**A target band gap among sheets that contain germanium**

We look for a band gap of 1.499 eV, to within 0.060 eV, among 11 sheets that contain germanium, calculating the candidates one by one with rVV10 in the unnamed code.

The following table summarises what earlier calculations tell us about the mean nearest-neighbour distance of each candidate.

| candidate | form | mean nearest-neighbour distance (Å) |
|---|---|---|
| GeS | 3 layers | 2.474 |
| GeSnSb4Se8 | 2 layers | 2.857 |
| GeBi2Te3Se | parallel, Se over Bi | 3.017 |
| GeSnBi4S8 | single layer | 2.776 |
| GaGeSbTe4 | turned 180°, Te over Sb | 2.911 |
| GeSnSb4Te8 | 2 layers | 3.028 |
| MgGeSn2O4 | 2 layers | 2.063 |
| TiGeO3 | single layer | 1.927 |
| HfTiGe2Te8 | 2 layers | 2.768 |
| PtGeSe2S2 | 2 layers | 2.475 |
| Ge2Sb4Te7Se | 2 layers | 2.997 |

Within sheets that contain germanium, earlier results show the mean nearest-neighbour distances and band gaps mostly moving in opposite directions, with a larger mean nearest-neighbour distance usually meaning a smaller band gap. This is what guides our choice.

Starting with GaGeSbTe4, we get 0.000 eV. That is too low, so next comes a crystal with a smaller mean nearest-neighbour distance: MgGeSn2O4, whose mean nearest-neighbour distance is 2.063 Å. It gives 1.463 eV. The value agrees with the target within the tolerance, and the search is complete after two runs.